Target: a volume per atom of 33.992 Å³ for MgCdTe2 (I-42d), with a tolerance of 0.009 Å³. The setting to vary is the strain along [001] under uniaxial stress, and the calculations use PET-OMat-S+D3(BJ) in UPET. We can only run the calculations at 0, +1, +2 and +3 %.

We start at 0 % and get 33.813 Å³. Our value is too low, and stretching a crystal usually gives it more volume. The search therefore moves to +1 %, where we get 33.870 Å³. A straight line through the last two runs reaches the target at about +3.1 %. The nearest available setting is +3 %, which gives 33.988 Å³. This is within the tolerance, so the search ends here.